This section searches 11 point defects in crystals that contain carbon for a substitution energy of 0.78 eV ± 0.10 eV. Calculations use MACE-MPA-0 in MACE 0.3.16, one candidate at a time. The change in volume per atom of each candidate is known from earlier calculations:

```
candidate,crystal structure,defect,change in volume (%)
Al6C3N2,R-3m,"S-doped, cell of 33 atoms",3.808
SiC,P3m1,"Zn-doped, cell of 40 atoms",1.383
Nb2AsC,P6_3/mmc,"P-doped, cell of 32 atoms",-0.762
Ti2CN,P4/mmm,"P-doped, cell of 32 atoms",3.014
Zr8CN7,C2/m,"S-doped, cell of 32 atoms",2.699
KAgMo2C2,P-6m2,"Cu-doped, cell of 24 atoms",-0.875
Cr23C6,Fm-3m,"W-doped, cell of 29 atoms",1.167
Hf3CN2,P-3m1,"B-doped, cell of 24 atoms",1.353
ZrHfCN,R3m,"O-doped, cell of 28 atoms",-0.329
SiGe6C,P3m1,"Bi-doped, cell of 32 atoms",2.541
Ca3TeC,Pm-3m,"Bi-doped, cell of 35 atoms",0.006
```

In earlier results for point defects in crystals that contain carbon, change in volume per atom and substitution energy mostly rise together: a larger change in volume per atom means a higher substitution energy. This informs which candidate is tried.

The search starts with O-doped ZrHfCN, which gives -3.45 eV. This is too low, so a crystal with a larger change in volume per atom is next: S-doped Al6C3N2, with 3.808 %. It gives 0.75 eV. This crystal is the one that was looked for.